## Searching films that contain silicon for a target ionisation energy

This search goes through 13 films that contain silicon looking for an ionisation energy of 7.924 eV, within 0.200 eV. We run PBE in the unnamed code on one candidate at a time.

The table below collects the mean nearest-neighbour distance of each candidate, taken from earlier calculations.

| candidate | crystal structure | film | mean nearest-neighbour distance (Å) |
|---|---|---|---|
| SiGeO4(001) | P2_1 | 14.3 Å | 1.65 |
| LaSiGe(100) | I-4m2 | 4.3 Å | 2.67 |
| Y2Si2O7(110) | C2/m | 16.3 Å | 1.75 |
| MgSiP2(110) | I-42d | 16.2 Å | 2.31 |
| SiGe6C(11-20) | P3m1 | 3.9 Å | 2.21 |
| Si3Ge2SnC2(11-20) | P3m1 | 7.3 Å | 2.02 |
| Si3PbC4(11-20) | P3m1 | 6.5 Å | 1.81 |
| Si9Pb(11-20) | R3m | 5.9 Å | 2.36 |
| Mg4SiGe(101) | P4/mmm | 14.5 Å | 2.73 |
| TiSiC2(11-20) | P3m1 | 6.4 Å | 1.89 |
| SiGe2Pb(010) | Cm | 4.2 Å | 2.49 |
| SiO2(010) | Pna2_1 | 17.8 Å | 1.61 |
| Si3Ge4SnPbC(010) | Cm | 3.9 Å | 2.24 |

Earlier results for films that contain silicon show that those with a larger mean nearest-neighbour distance mostly have a lower ionisation energy. We use this to guide the choice.

The first candidate is Si9Pb(11-20), and it gives 4.127 eV. That is too low, so we moved to a crystal with a smaller mean nearest-neighbour distance: SiO2(010), at 1.61 Å. It gives 8.050 eV. This is the one we were looking for, found after two runs.